### Finding a crystal with a given mean nearest-neighbour distance among crystals of space group P6_322

Question: which of 11 crystals of space group P6_322 has a mean nearest-neighbour distance of 2.57 Å, within 0.04 Å? The mean nearest-neighbour distance is calculated for one candidate at a time with PBEsol in VASP. The mean atomic mass is already known for each candidate:

```
candidate  mean atomic mass (u)
GeO2                         35
Ni3C                         47
CO2                          15
Al5Mo                        38
SnO2                         50
Ni3P                         52
Hf3O                        138
Mo3N                         75
Fe3N                         45
SiO2                         20
Nb3MnSe6                     81
```

Among crystals of space group P6_322, those with a higher mean atomic mass have mostly had a larger mean nearest-neighbour distance in earlier results. The choice follows this trend.

Run 1: Fe3N. Result 1.88 Å.

Being below the target, this result points to a crystal with a higher mean atomic mass. Nb3MnSe6, whose mean atomic mass is 81 u, gives 2.55 Å.

With 2.55 Å, Nb3MnSe6 meets the target. Runs made: two runs.